# Search for the strain along [001] under uniaxial stress at which GaTlAsP (Pmm2) reaches a target volume per atom

The volume per atom of GaTlAsP (Pmm2) is to reach 25.053 Å³, within 0.010 Å³, by choice of the strain along [001] under uniaxial stress. Runs use PET-MAD-S 1.6 in UPET. No settings other than -1, 0, +1 and +2 % are available for runs.

The search starts at 0 %, with a result of 25.129 Å³. The value so far is too high. Since stretching a crystal usually gives it more volume, the next run uses -1 %, which gives 25.052 Å³. That is close enough to the target, so the search stops here.